Tuning the mean nearest-neighbour distance of NiSi2 (fluorite) by adjusting the biaxial strain in the (001) plane

This search looks for the biaxial strain in the (001) plane that brings the mean nearest-neighbour distance of NiSi2 (fluorite) to 2.3713 Å, with a tolerance of 0.0009 Å, using PBE calculations run in VASP. We were able to run the calculations at -1.2, 0, +1.2 and +2.4 %, and at no other settings.

The first run, at 0 %, gives 2.3569 Å.

Because stretching a crystal usually moves its atoms apart, a result that is too low tells us which side of the range to try next. We therefore choose +2.4 % and obtain 2.3707 Å.

This is within the tolerance, and the search ends with two runs in total.